This section follows a search for the pressure that brings the mean nearest-neighbour distance of BeAl (WC type) to 2.487 Å, with a tolerance of 0.003 Å, based on SevenNet-0 runs in SevenNet 0.13.0. Runs are available at 0, 4, 8, 12 and 16 GPa and at no other settings, which means the setting in question can only be one of these.

Starting at 0 GPa, the calculation gives 2.505 Å. It is known that pressure usually brings the atoms closer together. With the current value too high, this pointed the search toward 8 GPa, and the run there gave 2.470 Å.

From a straight line through the last two runs, the target should be reached at about 4.1 GPa. The next run is therefore made at 4 GPa, the nearest setting available, and gives 2.487 Å. That is close enough to 2.487 Å to fall within the tolerance, and no further runs were needed.